Selecting a crystal from crystals that contain oxygen by its band gap

The aim is to find, among 14 crystals that contain oxygen, a crystal with a band gap of 5.8 eV, accepted within 0.2 eV. Each candidate is calculated separately with PBE, using ABINIT. The calculations start from structures that were relaxed earlier with PBEsol. The mean atomic mass of each candidate is already known and is listed below.

| candidate | structure | mean atomic mass (u) |
|---|---|---|
| MgCO3 | R-3c | 17 |
| HfGeO4 | Cmmm | 53 |
| SiCO4 | F-43m | 17 |
| SiCO4 | C222_1 | 17 |
| HfO2 | fluorite | 70 |
| CaTiO3 | I4/mcm | 27 |
| LiH2ClO | Cmcm | 12 |
| PbZrO3 | P4mm | 69 |
| Sr2ZrPbO6 | Fm-3m | 57 |
| ScTaO4 | P-4m2 | 48 |
| LaYAl2O6 | Imm2 | 38 |
| InCuO | Cmme | 65 |
| Hf2TiSnO8 | Cm | 54 |
| In2PbO4 | Ama2 | 72 |

Earlier results for crystals that contain oxygen show that those with a higher mean atomic mass mostly have a smaller band gap. The next candidate is chosen with this in mind.

The first candidate is CaTiO3, with a calculated band gap of 2.4 eV. The last result falls short of the target, so LiH2ClO is calculated next, with a lower mean atomic mass of 12 u. It gives 5.7 eV. This crystal is the one that was looked for, so the search ends here.